Finding the strain along [100] under uniaxial stress that gives Zr4TaC5 (I4/mmm) a chosen uniaxial stress

We seek the strain along [100] under uniaxial stress at which Zr4TaC5 (I4/mmm) has a uniaxial stress of -3.7 GPa, to within 0.7 GPa, and determine it with PBEsol calculations in VASP. For this question the available settings are -1.6, -0.8, +0.8 and +1.6 %, and the answer must be drawn from among them.

We begin at +1.6 % and obtain 6.6 GPa. The value so far is too high. Since more stretching needs more tensile stress, the next setting lies on the side that corrects this, and it is -0.8 %. It gives -3.5 GPa. The target of -3.7 GPa is thus met within the tolerance, and the search ends.